**Selecting a crystal from the films that contain chlorine by its ionisation energy**

We sought which of 9 films that contain chlorine has an ionisation energy of 5.884 eV, within 0.080 eV, calculating the ionisation energy one candidate at a time with PBEsol in VASP 6.6.1. The band gap of each candidate is known from earlier calculations and is listed in the following table.

<table>
<tr><th>candidate</th><th>crystal structure</th><th>film</th><th>band gap (eV)</th></tr>
<tr><td>BaSrCl4(101)</td><td>P4/mmm</td><td>4.1 Å</td><td>4.98</td></tr>
<tr><td>RbBa2PCl2(11-20)</td><td>P-6m2</td><td>8.9 Å</td><td>0.94</td></tr>
<tr><td>AgBiSCl2(100)</td><td>Cmcm</td><td>8.0 Å</td><td>1.59</td></tr>
<tr><td>Ag2BrCl(11-20)</td><td>R-3m</td><td>3.9 Å</td><td>1.65</td></tr>
<tr><td>BaCl2(001)</td><td>Pnma</td><td>4.7 Å</td><td>5.72</td></tr>
<tr><td>Zr3Si3N6Cl2F4(010)</td><td>–</td><td>7 Å, Cl at the surface</td><td>2.74</td></tr>
<tr><td>NaCl(110)</td><td>rock salt</td><td>4.0 Å</td><td>4.53</td></tr>
<tr><td>MgCdAsCl(11-20)</td><td>P3m1</td><td>6.6 Å</td><td>0.62</td></tr>
<tr><td>LiAg2BrCl2(11-20)</td><td>P3m1</td><td>3.8 Å</td><td>2.60</td></tr>
</table>

Earlier results for films that contain chlorine show that those with a larger band gap mostly have a higher ionisation energy. This guides the choice among the candidates.

1. A first calculation for MgCdAsCl(11-20) gives 5.070 eV.
2. The value lies below the target, and the next candidate, Ag2BrCl(11-20), has a larger band gap of 1.65 eV. It yields 6.014 eV.
3. On a linear estimate from the two most recent results, the target corresponds to a band gap near 1.51 eV. The closest remaining candidate is AgBiSCl2(100), at 1.59 eV. Its result is 5.913 eV.

With this result, the search has found the crystal it was looking for, after three runs.